**Matching the effective hole mass to a target across crystals of three elements**

Task: among 11 crystals of three elements, find one with an effective hole mass of 0.32 mₑ ± 0.04 mₑ. Each candidate is calculated separately with vdW-DF3-opt2 in Quantum ESPRESSO 7.5.

Previous calculations provide the band gap for each candidate, shown in the table.

| candidate | band gap (eV) |
|---|---|
| Si5SnN8 (I-4) | 3.11 |
| SiPb2O4 (I4/mmm) | 1.48 |
| ScAlO3 (R3c) | 4.73 |
| Al4PN3 (Pm-3m) | 0.59 |
| Zn2BeS3 (Imm2) | 2.79 |
| Ge2As2O (Cmc2_1) | 0.37 |
| MgSc2Se4 (R-3m) | 1.45 |
| ZnSn3O4 (Amm2) | 0.85 |
| ZnMoO4 (I4_1/a) | 1.56 |
| Ge3Te2Se (P3m1) | 0.57 |
| AlGeTe3 (P-31m) | 0.84 |

Earlier results for crystals of three elements show that those with a larger band gap mostly have a larger effective hole mass. This guides the choice of candidates. Starting with ZnSn3O4, the effective hole mass comes out at 0.81 mₑ. Above the target. Next is Ge2As2O, whose band gap is smaller at 0.37 eV, with a result of 0.34 mₑ. It meets the target 0.32 mₑ, and the search ends with this crystal.